Which of 8 crystals of three elements reaches a degree of spin polarisation near the Fermi level of 50.4 %, within 1.0 %? N12 calculations in VASP 6.6.1 test one candidate at a time. The geometries used here were relaxed with PBEsol beforehand. Below, the mean atomic mass of each candidate, known in advance.

```
candidate	mean atomic mass (u)
Fe2PdPt (Pmmm)	103.30
Ni3Ag4Mo (R3m)	87.94
Ni3Ag4Rh (R3m)	88.81
Ni3Ag4Ir (R3m)	99.97
MnGaNi2 (I4/mmm)	60.51
Co2PdPt (Pmmm)	104.84
Mn2PdPt (Pmmm)	102.84
CoNi3Ag4 (R3m)	83.31
```

Since a higher mean atomic mass has mostly meant a higher degree of spin polarisation near the Fermi level for crystals of three elements in earlier results, the next candidate is picked by its mean atomic mass. The search starts with Ni3Ag4Ir, which gives 35.8 %. Since the result falls short of the target, the next candidate is chosen with a higher mean atomic mass. This is Co2PdPt, with a mean atomic mass of 104.84 u, and its calculation yields 71.3 %. A straight line through the two latest results reaches the target at a mean atomic mass of about 101.97 u. Next is Mn2PdPt, the closest left at 102.84 u, giving 46.0 %. To go up, the next choice is Fe2PdPt, whose mean atomic mass of 103.30 u is higher. It gives 50.6 %. This crystal fits the target, so the search stops here.